The goal is an electron affinity of 3.82 eV, within 0.03 eV. We test 9 films that contain arsenic one by one, using HSE06 in VASP. Before these calculations, all structures had been relaxed with r2SCAN.

For each candidate, the band gap is known from earlier calculations. The values are as follows.

```
candidate            crystal structure    film  band gap (eV)
Ga2InSbAs2(100)                   Imm2   8.4 Å          1.544
BSi2As(110)                      I-42d   3.6 Å          0.729
Al2Ga3Sb4As(100)                  Imm2   8.6 Å          1.206
Al4Sb2AsP(010)                      Cm   4.1 Å          2.522
Al5SbAs3P(11-20)                   R3m   6.1 Å          0.765
InAs(110)                  zinc blende  12.9 Å          1.201
AlAs(110)                  zinc blende  10.0 Å          1.500
In3SbAs2(100)                    I-4m2   8.8 Å          1.258
Ga2In3Sb2As3(11-20)                R3m   8.6 Å          1.420
```

The choice follows a trend from earlier results for films that contain arsenic: where the band gap is larger, the electron affinity is mostly smaller. A first calculation, for BSi2As(110), gives 4.38 eV. This is too high, so a crystal with a larger band gap is next: Ga2In3Sb2As3(11-20), with 1.420 eV. It gives 3.71 eV. A straight line gives about 1.307 eV for the band gap. Among the remaining crystals, In3SbAs2(100) (1.258 eV) is nearest. The result is 3.80 eV. This is the crystal sought. In total, three runs were made.